Picking from crystals that contain selenium by density

Target density: 5.9 g/cm³, within 0.1 g/cm³. Candidates: 11 crystals that contain selenium. Calculated one by one, MACE-MPA-0, MACE.

Mean atomic mass for all candidates, known beforehand:

```
candidate       structure  mean atomic mass (u)
GaSbSe3                Cc                  85.7
In2CuSe3Br             P1                  87.1
La2FeP2Se           P-6m2                  79.1
Pd2TeSe3             P2_1                  96.2
AlAgSe2             I-42d                  73.2
Mg6ZnSnSe8           C2/m                  60.1
Zn2SeS               Ima2                  60.4
NaAu3Se2            P-3m1                 128.6
CuGe4Te2Se3          I4mm                  84.6
ZrSeO        half-Heusler                  62.1
VTl3Se2S2            Fmm2                 110.8
```

Earlier results on crystals that contain selenium: mean atomic mass and density mostly rise together. A higher mean atomic mass usually means a higher density. This guides which candidate to try.

Began with Pd2TeSe3, which gives 7.4 g/cm³.

The value is too high. With a lower mean atomic mass of 73.2 u, AlAgSe2 is next and gives 4.8 g/cm³.

From the last two results, a straight line points to a mean atomic mass of about 82.9 u. Ran CuGe4Te2Se3 (84.6 u): 5.9 g/cm³.

The crystal we looked for is found. The search ends.